The lattice parameter a of NiCu7 (Cmmm) is to be brought to 4.99 Å, within 0.01 Å, by choosing the pressure. The calculations use GPAW with PBE. Calculations can be done at 0, 4, 8, 12 and 16 GPa and at no other setting.

The search begins at 0 GPa, with a result of 5.14 Å. It is known that pressure usually shortens the lattice parameters. With the current value too high, the search continues at 4 GPa, which yields 5.10 Å. By a linear estimate from the last two runs, the target lies at about 15.0 GPa. The next run is at 16 GPa, the nearest available setting, and gives 4.99 Å. The result lies close enough to 4.99 Å, so the search stops after three runs.